We look for a crystal with a density of 3.6 g/cm³, give or take 0.2 g/cm³, among 13 crystals of space group P-1. Each candidate is calculated in turn with r2SCAN in the unnamed plane-wave code.

We start from the known mean atomic mass of each candidate, listed here.

| candidate | mean atomic mass (u) |
|---|---|
| Ba2NaCu2AgO4 | 60 |
| TaNbW2Si8 | 72 |
| NaLi3PbO4 | 35 |
| Y2Sc4As3Te3 | 80 |
| KLi3PbO4 | 37 |
| Ta2NbVSe8 | 95 |
| TaNb2WO8 | 57 |
| Li4SeSO8 | 19 |
| Al2SiO5 | 20 |
| Zn2CuAs2O8 | 36 |
| ZrHfPb4 | 183 |
| TaVO5 | 45 |
| Sr2SeSO6 | 38 |

For crystals of space group P-1, earlier calculations show that the density is mostly higher where the mean atomic mass is higher. We made use of this trend when choosing candidates. The first candidate is Ta2NbVSe8, and its density comes out as 7.1 g/cm³. To bring the value down, we take NaLi3PbO4, which has a lower mean atomic mass (35 u). This gives 5.3 g/cm³. Since the value is too high, the next choice is Li4SeSO8, with a lower mean atomic mass of 19 u. Its result is 2.6 g/cm³. A linear estimate from the last two results gives a mean atomic mass of about 25 u. The closest remaining candidate is Al2SiO5, at 20 u. It gives 3.7 g/cm³. This crystal therefore meets the requirement, which completes the search after four runs.